### Which strain along [110] under uniaxial stress brings the transverse strain of HfSiO4 (F-43m) to a set value

We look for the strain along [110] under uniaxial stress that brings the transverse strain of HfSiO4 (F-43m) to 0.9 %, allowing a deviation of 0.1 %. The runs are PBEsol calculations carried out in the unnamed code. Here the available settings are -2.4, -1.2, +1.2 and +2.4 %, and results exist for no others.

A first calculation at -1.2 % yields 0.5 %.

We know that a crystal that is stretched in one direction usually shrinks across it. With the value so far too low, this tells us to continue with -2.4 %, and that run yields 0.9 %. The result agrees with 0.9 % to within the tolerance, and no further runs are needed.